We ask at which strain along [010] under uniaxial stress the effective electron mass of Mg2ZrO4 (Imma) reaches 1.265 mₑ, within 0.009 mₑ, and answer this with PBEsol calculations in VASP 6.6.1. No settings other than 0, +1, +2 and +3 % were considered in the runs.

At +3 %, the initial run returns 1.317 mₑ. Starting from an end setting, the search obtained a value above the target, so only settings on the opposite side remain under consideration. Of these, +1 % is taken next and gives 1.196 mₑ. Fitting a straight line to the last two results gives an estimate of about +2.1 %. The nearest available choice is +2 %, where the calculation returns 1.264 mₑ. This meets the target of 1.265 mₑ within the tolerance, which concludes the search after three runs.